The question was which of 9 crystals of four elements reaches a longitudinal speed of sound of 3.8 km/s within 0.1 km/s, and we answered it by calculating one candidate at a time with MACE-MPA-0 in MACE.

For each candidate the volume per atom is already known from earlier calculations:

```
candidate,structure,volume per atom (Å³)
MgZnIn4O8,F-43m,13.19
Sn4TeSeS2,C2/m,27.63
TiNbSi2Ge2,C2,15.30
Ba2SrSn3O9,P-3m1,14.39
AlCuAgPt,Pmmm,14.63
Li4ZnGaAg2,R3m,15.71
AlGa2In2As5,Cm,25.91
La2ZrHfO7,Imma,14.49
ZrTiMoSi6,P2,14.65
```

The choice is guided by earlier results for crystals of four elements, in which a larger volume per atom mostly came with a lower longitudinal speed of sound. We started with AlCuAgPt, which gives 4.4 km/s. The result exceeds the target, so the next choice was Li4ZnGaAg2, with its larger volume per atom of 15.71 Å³. It gives 3.8 km/s. This is within the tolerance, so the crystal sought has been found after two runs.